**Searching crystals that contain tin for a chosen maximum zone-centre phonon frequency without LO shift**

A maximum zone-centre phonon frequency without LO shift of 551 cm⁻¹, within 20 cm⁻¹, is wanted from one of 9 crystals that contain tin. Calculations with CHGNet 0.3.0+D3(BJ) in the chgnet package test the candidates one after another. The candidates and their known mean atomic mass are as follows.

| candidate | structure | mean atomic mass (u) |
|---|---|---|
| Ca3SnO | Pm-3m | 51 |
| CdSnO2 | P4mm | 66 |
| SnO2 | rutile | 50 |
| SnSe2 | CdI2 type | 92 |
| SnS2 | CdI2 type | 61 |
| HfSnO4 | Cmmm | 60 |
| ScAuSn | half-Heusler | 120 |
| Ba2SnO4 | I4/mmm | 65 |
| Cd2SnO4 | Pbam | 58 |

In crystals that contain tin, a higher mean atomic mass tends to come with a lower maximum zone-centre phonon frequency without LO shift. Earlier results show this, and it steers the next pick.

CdSnO2 is tried first. Its maximum zone-centre phonon frequency without LO shift is 343 cm⁻¹. The value is too low. Next comes SnO2, whose mean atomic mass is lower, at 50 u. It gives 639 cm⁻¹. Assuming a straight line through the last two results, the target lies at a mean atomic mass of about 55 u. We pick Cd2SnO4, whose mean atomic mass of 58 u is closest, and get 545 cm⁻¹. The target was 551 cm⁻¹, and this crystal meets it. We stop after three runs.